The maximum atomic spin moment of CoNiPt2 (Pmmm) as a function of the biaxial strain in the (001) plane

Using VASP with LDA, we search for the biaxial strain in the (001) plane at which the maximum atomic spin moment of CoNiPt2 (Pmmm) comes to 1.737 μB within 0.009 μB. The structures used here come from a prior relaxation with PBEsol. The calculations are limited to a fixed set of settings, namely -4.5, -3, -1.5 and 0 %.

At 0 %, the starting point, the result is 1.778 μB. Next came -3 %, which gave 1.680 μB. It was chosen because the first run, made at the outermost setting, had produced a value that was too high, leaving only the settings on one side. A straight line through the last two runs reaches the target at about -1.3 %. The nearest available setting is -1.5 %, which gives 1.737 μB. This meets the tolerance, and the search ends here, having taken three runs in total.